### Search over share of Ni replaced by Fe for a target volume per atom of MnCoNi6 (P4/mmm)

For MnCoNi6 (P4/mmm), the share of Ni replaced by Fe is varied until the volume per atom comes to 11.34 Å³, within 0.01 Å³. The calculations use PET-OMat-S in UPET 0.3.1. Runs are possible at 0, 16.7, 50 and 83.3 % only.

The search begins at 0 %, which gives 11.07 Å³. Because the first run sat at the edge of the range and its value was too low, the search can only move in one direction. 16.7 % is next and yields 11.09 Å³. Still short of the target in the same direction, so the next run is at 50 %. It gives 11.19 Å³. A linear estimate from the last two runs puts the target near 100 %. The next run is at 83.3 %, the closest setting available, and gives 11.34 Å³. This is within the tolerance, and the search ends after four runs.

The runs are summarized below in the order in which they were performed.

```
share replaced (%)  volume per atom (Å³)
0                                  11.07
16.7                               11.09
50                                 11.19
83.3                               11.34
```